The question is at which biaxial strain in the (001) plane the mean nearest-neighbour distance of InCuSe2 (P-4m2) reaches 2.441 Å, within 0.001 Å. Calculations with PBEsol+D3 in SIESTA 5.4.2 answer it. Runs are available only at -2, -1, 0, +1 and +2 %.

The first setting is 0 %. It gives 2.451 Å.

The last result was too high. The next setting was chosen on the side indicated by a known effect. That effect is that stretching a crystal usually moves its atoms apart. With −1 %, the value is 2.446 Å.

A straight line through the last two results meets the target near −2.0 %. The run at −2 % gives 2.441 Å.

The search finished after three runs. The last result is within the tolerance.